The aim was a pressure of 19 GPa for AlN (rock salt), within 2 GPa, by varying the volume per atom. Calculations used PBEsol+D3(BJ) in the unnamed code. Only 7.614, 7.739, 7.776, 7.857, 7.938, 8.1, 8.262, 8.343, 8.421 and 8.586 Å³ are available as settings for the runs.

At 7.857 Å³, the result is 9 GPa. It is known that a smaller volume means a higher pressure. The result so far was too low, so the next setting was 7.739 Å³. This gave 14 GPa.

A straight line through the last two runs points to about 7.621 Å³. The run at 7.614 Å³, the nearest setting, gives 19 GPa. The result is close enough to 19 GPa, so no further runs were needed.